Among 14 bromine-doped crystals, the aim was to find one with a change in volume per atom of 1.78 %, within 0.20 %. Each candidate was calculated separately with r2SCAN in the unnamed code. For each candidate, the distance to the site's neighbours was known from earlier calculations. The values were as follows.

```
candidate     crystal structure                      defect  mean distance to neighbours (Å)
BaZrO3         cubic perovskite  Br-doped, cell of 40 atoms                           2.5190
AlN                    wurtzite  Br-doped, cell of 72 atoms                           2.4529
Zn2Cd2SeS3                 P3m1  Br-doped, cell of 32 atoms                           2.7777
CdAg2SnSe2S2               Fmm2  Br-doped, cell of 32 atoms                           2.9049
Zn2SeS                    P-4m2  Br-doped, cell of 32 atoms                           2.6894
CdGeP2                    I-42d  Br-doped, cell of 32 atoms                           2.8083
BaTiO3                      R3m  Br-doped, cell of 35 atoms                           2.4870
CrIn2TeO8                  Cmmm  Br-doped, cell of 24 atoms                           2.3221
In2Si2O7                   C2/m  Br-doped, cell of 44 atoms                           2.2526
ZnCd3HgSe5                   Cm  Br-doped, cell of 40 atoms                           2.9181
Pb4TeSeS2                   R3m  Br-doped, cell of 32 atoms                           3.2259
Cu3AsS4                   I-42m  Br-doped, cell of 32 atoms                           2.6242
Cu2HgSiTe4                I-42m  Br-doped, cell of 32 atoms                           3.0849
HfGeSe                   P4/nmm  Br-doped, cell of 48 atoms                           2.9072
```

Earlier results showed a trend for bromine-doped crystals: those with a larger distance to the site's neighbours mostly had a smaller change in volume per atom. This guided which candidate was tried.

I started with Br-doped Zn2SeS, which gave 3.36 %. This was too high, so a crystal with a larger distance to the site's neighbours was chosen next: Br-doped ZnCd3HgSe5, whose distance to the site's neighbours was 2.9181 Å. It gave 1.72 %. This was the crystal that was being looked for, so the search ended.